## Finding a crystal with a wanted effective electron mass among crystals of space group P-6m2 that contain sulfur

Among 8 crystals of space group P-6m2 that contain sulfur, which has an effective electron mass of 0.59 mₑ? We accept a deviation of 0.01 mₑ. The effective electron mass comes from PBE+D3(BJ) calculations in GPAW, one candidate at a time.

Earlier calculations give the band gap of each candidate:

| candidate | band gap (eV) |
|---|---|
| WMo3Se2S6 | 0.745 |
| W3MoS8 | 0.809 |
| Al4Se3S | 1.132 |
| WMo3S8 | 0.754 |
| Ga4SeS3 | 1.290 |
| WMoS4 | 0.794 |
| Al4SeS3 | 1.253 |
| MgPbSeS | 1.000 |

In crystals of space group P-6m2 that contain sulfur, a larger band gap tends to come with a smaller effective electron mass. Earlier results show this, and it steers the next pick.

The first calculation, for WMoS4, gives an effective electron mass of 0.55 mₑ. The result falls short of the target, so a smaller band gap is needed. WMo3Se2S6 has 0.745 eV and gives 0.59 mₑ. That matches the target of 0.59 mₑ. The search ends here.